For Cs2CuSbF6 (P4/mmm), the aim is a lattice parameter c of 8.759 Å, within 0.080 Å, by adjusting the pressure. Each run is calculated with PBEsol in VASP. Calculations are available only at 0, 2.5, 5 and 10 GPa.

The initial run at 0 GPa yields 10.093 Å. Since pressure usually shortens the lattice parameters and the present value is too high, 2.5 GPa is the natural next setting. It yields 9.103 Å. The direction was right but the step too small, so 5 GPa is tried next, giving 8.775 Å. This is close enough to the target, and three runs suffice.